Question: which of 9 crystals of space group I4/mmm reaches a Young's modulus of 96.7 GPa, within 7.0 GPa? I compute candidates one by one using SevenNet-0+D3(BJ) in SevenNet.

I start from the mean nearest-neighbour distances of the candidates, which earlier calculations provide:

```
candidate      mean nearest-neighbour distance (Å)
Ba4Hf2TiPbO12                               2.2258
K2NiO2                                      2.1126
Ca3Ga2Cl2O5                                 2.2166
Ba4Zr2HfPbO12                               2.2775
Zr2N2O                                      2.0544
Ba2Hf2S5O                                   2.5324
Th2SeN2                                     2.5522
Li3Cl2F                                     2.1316
Rb2NiO2                                     2.1743
```

I rely on a trend from earlier results for crystals of space group I4/mmm: those whose mean nearest-neighbour distance is larger mostly have a Young's modulus that is higher. The search begins with Rb2NiO2, with a Young's modulus of 29.6 GPa. That is too low, so I turn to a crystal with a larger mean nearest-neighbour distance: Ba4Zr2HfPbO12, at 2.2775 Å. It gives 209.2 GPa. Drawing a straight line through the last two points, I expect the target at a mean nearest-neighbour distance of roughly 2.2129 Å. I pick Ca3Ga2Cl2O5 (2.2166 Å) and get 97.6 GPa. This crystal fits the requirement. Search complete.